The biaxial strain in the (001) plane at which ReMoSeS3 (Pm) reaches the target density

For ReMoSeS3 (Pm), the density is to be brought to 7.08 g/cm³, within 0.01 g/cm³, by varying the biaxial strain in the (001) plane. Calculations with PBE+D3(BJ) in VASP 6.6.1 supply the values. Only the settings 0, +1, +2 and +3 % can be computed.

Run one is made at +3 % and gives 6.88 g/cm³.

The current result is too low, and stretching a crystal usually lowers its density. This points to +1 % as the next setting. The run there gives 7.08 g/cm³.

The search ends here, after two runs. The result is within the tolerance.